Setting the mean nearest-neighbour distance of LiAlO2 (P4_12_12) by biaxial strain in the (001) plane

The task is to determine the biaxial strain in the (001) plane that brings the mean nearest-neighbour distance of LiAlO2 (P4_12_12) to 1.8049 Å within 0.0005 Å. All runs use PBEsol in VASP. Only the settings -1.6, -0.8, 0, +0.8 and +1.6 % can be run.

At −1.6 %, the first result is 1.8029 Å.

The current value is too low. Since stretching a crystal usually moves its atoms apart, the next run uses 0 %. It gives 1.8071 Å.

By a linear estimate, the target lies at about −0.84 %. Running at the nearest available setting, −0.8 %, gives 1.8048 Å.

The target of 1.8049 Å is met within tolerance, and the search stops here.